I wanted to find out which of 10 crystals that contain calcium had an effective hole mass of 1.531 mₑ, within 0.200 mₑ. The candidates were calculated one at a time with r2SCAN in GPAW 26.7.0. The atomic positions and cell shapes came from an earlier relaxation with PBEsol.

Before the search, the minimum direct gap of each candidate was collected from earlier calculations:

| candidate | structure | minimum direct gap (eV) |
|---|---|---|
| CaZnC2O6 | R-3 | 5.6 |
| BaCaTi2O6 | P4mm | 2.8 |
| CaF2 | Pnnm | 7.6 |
| CaI2 | Pnnm | 3.9 |
| Ca4Te3Se | Pm-3m | 2.0 |
| CaCrO4 | I4_1/amd | 2.5 |
| CaCl2 | Pnnm | 6.0 |
| CaTa2O6 | P4_2/mnm | 3.1 |
| CaCdC2O6 | R-3 | 5.1 |
| CaGaInTe4 | I-4 | 1.1 |

For crystals that contain calcium, earlier results had shown that a larger minimum direct gap mostly went with a larger effective hole mass. The next candidate was chosen with this in mind.

For the first candidate, CaF2, the effective hole mass was 4.647 mₑ. The value was too high. The next candidate therefore had a smaller minimum direct gap: CaTa2O6, with 3.1 eV, which gave 2.460 mₑ. A straight line through the last two results put the target at a minimum direct gap of about 1.2 eV. Of the remaining candidates, CaGaInTe4 came closest, with 1.1 eV, and it gave 0.489 mₑ. A linear estimate from the last two results placed the target at a minimum direct gap of about 2.2 eV. The nearest candidate left was Ca4Te3Se (2.0 eV), which gave 0.352 mₑ. The result for Ca4Te3Se moved away from the target, against the rule of thumb, which showed that the minimum direct gap was not all that mattered. The search continued. To bring the value up, a candidate with a larger minimum direct gap was needed. The choice was BaCaTi2O6, at 2.8 eV, and its result was 1.411 mₑ. Since this was close enough to 1.531 mₑ, this crystal was the one looked for and the search ended after five runs.